We looked for a crystal with an effective hole mass of 0.34 mₑ, within 0.05 mₑ, among 12 crystals that contain mercury. Each candidate was calculated in turn with r2SCAN in the unnamed code. The table below lists the band gap of the candidates, taken from earlier calculations.

| candidate | band gap (eV) |
|---|---|
| Ca2MgHg3O6 (C2/m) | 2.7 |
| Al3GaHg2Se4 (Cm) | 1.7 |
| Mg3Zn2HgSe2S4 (Cm) | 1.8 |
| Cd5Hg2Te6Se (Imm2) | 0.5 |
| BaHgSe2 (R-3m) | 2.2 |
| Mg5HgSe2S4 (Cm) | 2.1 |
| ZnCd3Hg2Te6 (P3m1) | 0.5 |
| Cd5HgSe3S3 (P3m1) | 0.6 |
| Mg2ZnHg3O6 (C2/m) | 1.9 |
| Al4HgAs4Se (R3m) | 1.5 |
| HgPb2SeS2 (P-3m1) | 0.4 |
| Cd2HgSeS2 (Imm2) | 0.7 |

Previous results had indicated that, among crystals that contain mercury, a larger band gap usually meant a larger effective hole mass, and candidates were chosen with this in view.

1. The search began with Al3GaHg2Se4, which gave 0.58 mₑ.
2. As the value was above the target, Al4HgAs4Se was calculated next, having a smaller band gap, 1.5 eV. It gave 0.32 mₑ.

This crystal was therefore the one sought, and the search ended after two runs.